Minimum direct gap among crystals that contain niobium

Which of 8 crystals that contain niobium has a minimum direct gap of 2.60 eV, within 0.08 eV? The minimum direct gap is calculated with SCAN in GPAW 26.7.0, one candidate at a time.

For each candidate, the mean nearest-neighbour distance from earlier calculations is given in the table.

```
candidate	structure	mean nearest-neighbour distance (Å)
KNbO3	P4mm	2.084
NbGaPt	half-Heusler	2.587
CsNbO3	P4mm	2.101
NbInPt	half-Heusler	2.676
KNbO3	R3m	2.045
LuNbO4	P-4m2	2.061
KNbO3	cubic perovskite	2.156
NaNbN2	R-3m	2.200
```

Since earlier results for crystals that contain niobium mostly pair a larger mean nearest-neighbour distance with a smaller minimum direct gap, the candidates are chosen accordingly. For the first candidate, NaNbN2, the minimum direct gap comes out as 1.68 eV. This lies below the target. With its smaller mean nearest-neighbour distance of 2.045 Å, KNbO3 (R3m) is calculated next and gives 4.01 eV. Joining the last two results by a straight line gives about 2.139 Å as the mean nearest-neighbour distance for the target. KNbO3 (cubic perovskite), with 2.156 Å, is nearest among those left and gives 2.74 eV. The search produced no match. Its rule and the results obtained narrow the required mean nearest-neighbour distance to between 2.156 Å and 2.200 Å, and no candidate still untested lies in that range. Of the crystals computed, KNbO3 (cubic perovskite) gave the closest value, 2.74 eV.